Which of 11 crystals of space group P-6m2 has a maximum zone-centre phonon frequency without LO shift of 234.38 cm⁻¹, within 20.00 cm⁻¹? The maximum zone-centre phonon frequency without LO shift is calculated with PBE in GPAW, one candidate at a time. The bulk modulus of each candidate, known from earlier calculations, is listed below.

| candidate | bulk modulus (GPa) |
|---|---|
| Cs3Br2Cl | 10.70 |
| Al2CuAgO4 | 161.06 |
| Ni2SbAs | 122.92 |
| TiNbAlC | 160.79 |
| Ti2BrN | 127.94 |
| Tl3Br2Cl | 16.42 |
| Al4P2S3 | 80.37 |
| Ta2SeC | 217.60 |
| Y2Se2S | 56.23 |
| TaNbPC | 177.42 |
| Na3BrCl2 | 22.06 |

Within crystals of space group P-6m2, earlier results show bulk modulus and maximum zone-centre phonon frequency without LO shift mostly rising together, a higher bulk modulus with a higher maximum zone-centre phonon frequency without LO shift. This guides the search. Starting with Ti2BrN gives a maximum zone-centre phonon frequency without LO shift of 401.25 cm⁻¹. Too high. Next is a crystal with a lower bulk modulus: Al4P2S3, at 80.37 GPa. It gives 405.72 cm⁻¹. The rule of thumb fails for Al4P2S3, whose result lies further from the target. The bulk modulus is not the only factor. To lower the result, the search moves to a lower bulk modulus with Na3BrCl2 (22.06 GPa), which gives 232.90 cm⁻¹. This is within the tolerance, and the search stops at this crystal after three runs.